This search looks for an electron affinity of 4.2 eV, within 0.1 eV, among 13 films that contain gallium, calculating one candidate at a time with PBEsol in VASP.

The band gap of every candidate is known from earlier calculations:

\begin{tabular}{lrrr}
\hline
candidate & crystal structure & film & band gap (eV) \\
\hline
Al2Ga2SiO8(001) & C2/m & 22.4 Å & 1.762 \\
Ga2CS(11-20) & R3m & 5.3 Å & 0.360 \\
GaAgO2(11-20) & R-3m & 6.0 Å & 0.866 \\
GaInAsN(11-20) & R3m & 7.2 Å & 0.186 \\
Al2GaInSb2P2(010) & Cm & 8.3 Å & 0.868 \\
Ga5SbAs4(11-20) & R3m & 8.1 Å & 0.804 \\
AlGaIn2P4(010) & Cm & 10.0 Å & 1.369 \\
ScGaN2(11-20) & R3m & 6.6 Å & 1.682 \\
AlGaPN(11-20) & R3m & 6.9 Å & 0.635 \\
Ga3InAs2P2(010) & Cm & 6.0 Å & 0.298 \\
Al2GaP3(100) & I-4m2 & 5.8 Å & 0.381 \\
Ga5In3Sb2N10(11-20) & – & 8 Å, Sb at the surface & 1.342 \\
Li2Ga2Se3S(010) & Cm & 3.9 Å & 2.754 \\
\hline
\end{tabular}

For films that contain gallium, earlier results show band gap and electron affinity mostly moving in opposite directions. A larger band gap therefore points to a smaller electron affinity.

For ScGaN2(11-20), the first candidate, the electron affinity comes out as 2.6 eV. This is too low, so the next candidate has a smaller band gap: GaInAsN(11-20), at 0.186 eV. It gives 4.4 eV. A linear estimate gives a band gap of about 0.352 eV for the target. Among those left, Ga2CS(11-20) with 0.360 eV is closest, and its value is 4.6 eV. For Ga2CS(11-20), the result moved away from the target. The band gap is only a rough guide, and another candidate comes next. A larger band gap should lower the result, so Ga5SbAs4(11-20) (0.804 eV) follows and gives 4.0 eV. The last two results, joined by a straight line, place the target at a band gap of about 0.656 eV. AlGaPN(11-20), at 0.635 eV, is nearest and gives 4.2 eV. The search ends here. This crystal meets the target of 4.2 eV.